The task is to find the strain along [100] under uniaxial stress at which LiNbO3 (C2/m) has a uniaxial stress of 2.542 GPa, to within 0.300 GPa. The calculations use PBEsol in VASP. The runs were limited to -1.6, -0.8, +0.8 and +1.6 %, and any answer has to be chosen from among these settings.

The search starts at +0.8 %, and the value there is 1.214 GPa. The value so far is too low. Since more stretching needs more tensile stress, the next setting to try is +1.6 %, which gives 2.461 GPa. That result is close enough to the target of 2.542 GPa, and no further runs are needed.